Finding a target electron affinity among films that contain beryllium

Which of 12 films that contain beryllium has an electron affinity of 3.96 eV, within 0.08 eV? We calculate the electron affinity for one candidate at a time, with HSE06@PBE in GPAW 26.7.0. Before these calculations, all structures had been relaxed with PBEsol. We already have the band gap for all candidates from earlier calculations. They are listed below.

| candidate | crystal structure | film | band gap (eV) |
|---|---|---|---|
| BeSnP2(110) | I-42d | 7.6 Å | 1.262 |
| Be3Te2O(110) | – | 12 Å, O at the surface | 1.370 |
| Mg2Be4P3N(010) | Cm | 7.0 Å | 2.124 |
| K2Be2AsP(11-20) | P-6m2 | 7.6 Å | 2.308 |
| ZnBeTeS(010) | Cm | 5.8 Å | 2.460 |
| Mg2BeSi3N6(110) | – | 10 Å, Be at the surface | 4.194 |
| Be5Sn5Sb4P6(110) | – | 10 Å, Sb at the surface | 0.857 |
| Be3Te2S(110) | – | 12 Å, S at the surface | 2.288 |
| BeSe(110) | zinc blende | 9.1 Å | 3.026 |
| Be3Te2Se(110) | – | 12 Å, Se at the surface | 2.358 |
| BeTe(110) | zinc blende | 13.9 Å | 2.169 |
| BeO(10-10) | wurtzite | 14.0 Å | 7.339 |

Among films that contain beryllium, a larger band gap mostly goes with a smaller electron affinity. Earlier results show this. It guides our choice. We start with BeSe(110). The result is 3.47 eV. This is too low. So we pick a crystal with a smaller band gap: Mg2Be4P3N(010), with 2.124 eV. It gives 3.11 eV. Against the rule of thumb, Mg2Be4P3N(010) takes us away from the target. The band gap is not the only factor. The search continues. To raise the result, we selected Be5Sn5Sb4P6(110), whose band gap of 0.857 eV was smaller, and obtained 3.93 eV. This is the crystal we want. It took three runs to find it.